Which of 11 single layers has an electron affinity of 2.73 eV, within 0.08 eV, is examined here with PBE in CP2K, the electron affinity being calculated for one candidate at a time. Earlier calculations provide the band gap for each candidate, as summarized below.

<table>
<tr><th>candidate</th><th>band gap (eV)</th></tr>
<tr><td>TaIBrO</td><td>0.938</td></tr>
<tr><td>TaRhSe4</td><td>0.196</td></tr>
<tr><td>CaHCl</td><td>4.127</td></tr>
<tr><td>MgZnO2</td><td>1.319</td></tr>
<tr><td>AlBAs2</td><td>1.310</td></tr>
<tr><td>CaHBr</td><td>4.472</td></tr>
<tr><td>NaInI4</td><td>1.473</td></tr>
<tr><td>NaAlI4</td><td>1.836</td></tr>
<tr><td>NaGaI4</td><td>1.052</td></tr>
<tr><td>W3Te2Se4</td><td>1.348</td></tr>
<tr><td>ZnSnI4</td><td>1.594</td></tr>
</table>

Earlier results for single layers show that those with a larger band gap mostly have a smaller electron affinity. This trend was used to guide the choice of candidates.

A value of 4.16 eV is found for the first candidate, NaAlI4. The value is too high, and CaHCl, having a larger band gap of 4.127 eV, is therefore examined. It gives 2.69 eV. This crystal meets the target within the tolerance and is thus the one being looked for.